Pressure required for a target density in NiRu3 (Immm)

Target: a density of 11.831 g/cm³ for NiRu3 (Immm), within 0.010 g/cm³. Variable: pressure. Method: PBEsol in VASP. The available settings are limited to 0, 1.5, 3 and 4.5 GPa.

The first run, at 4.5 GPa, gives 11.906 g/cm³. The result so far is too high, and pressure raises the density. This points to 1.5 GPa, which gives 11.794 g/cm³. A straight line through the last two runs reaches the target at about 2.5 GPa. The nearest available setting, 3 GPa, gives 11.851 g/cm³. The search stops with no accepted setting. The results for 1.5 GPa and 3 GPa, which are neighbouring settings, enclose the target of 11.831 g/cm³, but both miss the tolerance. 3 GPa gives the nearest value, 11.851 g/cm³. A linear estimate places the target near 2.5 GPa.